## Finding a crystal with a wanted formation energy among crystals that contain tungsten

Among 10 crystals that contain tungsten, one with a formation energy of -2.23 eV/atom, within 0.09 eV/atom, is sought. Candidates are calculated one at a time with PBE in CP2K 2026.2.

Already available for each candidate is its mean atomic mass, as follows.

| candidate | mean atomic mass (u) |
|---|---|
| TiWGe4 (P4/mmm) | 87.0 |
| TaW2Mo (P2/m) | 161.1 |
| Hf2NbWO8 (Immm) | 63.5 |
| WSi3O8 (Pmm2) | 33.0 |
| TiTa4Al18W (Cmmm) | 60.0 |
| Ta2W2Mo2As5P (Cm) | 110.6 |
| TaWCN (P3m1) | 97.7 |
| TaWMo2CN3 (P3m1) | 76.3 |
| Re2WO9 (P4/mmm) | 58.4 |
| Zr2HfW3N6 (P3) | 83.0 |

Among crystals that contain tungsten, a higher mean atomic mass mostly goes with a higher formation energy, according to earlier results. The choice of candidate follows this.

TiTa4Al18W comes first. Its formation energy is -0.30 eV/atom. That lies above the target. Choosing a lower mean atomic mass leads to WSi3O8, at 33.0 u, which gives -2.22 eV/atom. That meets the target: WSi3O8, with -2.22 eV/atom, found in two runs.